The strain normal to the plane of Ba2SrTi3O9 (P4mm) should reach 1.754 %, within 0.300 %. The biaxial strain in the (001) plane needed for this is found from PET-OMAD-S calculations in UPET 0.3.1. Calculations are available only at the following settings: -2.4, -1.2, +1.2 and +2.4 %.

The run at +2.4 % comes first and gives −2.446 %.

The value so far is too low. Since a crystal that is stretched in a plane usually gets thinner across it, the next run uses −1.2 %, which gives 1.722 %. This is within the tolerance, which ends the search after two runs.